# Adjusting the strain along [0001] under uniaxial stress to set the density of Cd6HgTe7 (R3m)

The aim was to find the strain along [0001] under uniaxial stress that brings the density of Cd6HgTe7 (R3m) to 5.532 g/cm³, within a tolerance of 0.008 g/cm³, on the basis of RPBE calculations carried out in SIESTA. Runs can be carried out only at -3, -1.5, 0, +1.5 and +3 %, with no intermediate settings.

The search starts at +1.5 % with a result of 5.461 g/cm³. It is known that stretching a crystal usually lowers its density. As the value reached so far is too low, the search moves to the side this points to, where 0 % gives 5.503 g/cm³. A straight line through the last two runs reaches the target at about -1.0 %. The nearest available setting is -1.5 %, which gives 5.535 g/cm³. The value is within the tolerance, which ends the search.